The search is among 12 crystals of four elements. The target is a density of 9.08 g/cm³, within 0.20 g/cm³. Calculations are made singly, with MACE-MPA-0 in MACE. The candidates are listed below, with their known mean atomic mass.

```json
[
  {"candidate": "MgGe2PbN4 (Cm)", "mean atomic mass (u)": 54},
  {"candidate": "TiCrSiN (R3m)", "mean atomic mass (u)": 35},
  {"candidate": "NbSnPb2O6 (I4/m)", "mean atomic mass (u)": 72},
  {"candidate": "Li2MoSnO6 (R3)", "mean atomic mass (u)": 32},
  {"candidate": "BaMgSO (R3m)", "mean atomic mass (u)": 52},
  {"candidate": "LiNi3Cu3Sn (Amm2)", "mean atomic mass (u)": 62},
  {"candidate": "Al2Ga3InP6 (C2)", "mean atomic mass (u)": 47},
  {"candidate": "ScIn2Cu3O6 (C2/m)", "mean atomic mass (u)": 47},
  {"candidate": "Co2Cu3AgSn2 (R3m)", "mean atomic mass (u)": 82},
  {"candidate": "AlIn2SbAs2 (I-4m2)", "mean atomic mass (u)": 88},
  {"candidate": "Hf2NbVO8 (Cmm2)", "mean atomic mass (u)": 52},
  {"candidate": "CuAgPtSn (F-43m)", "mean atomic mass (u)": 121}
]
```

Earlier results are available for crystals of four elements. They show that those with a higher mean atomic mass mostly have a higher density, and the candidates are chosen accordingly.

The search begins with ScIn2Cu3O6. It gives 5.53 g/cm³. The result is too low. A higher mean atomic mass is therefore sought. Co2Cu3AgSn2 is chosen (82 u), and it gives 9.20 g/cm³. This is the crystal that was looked for, and the search ends.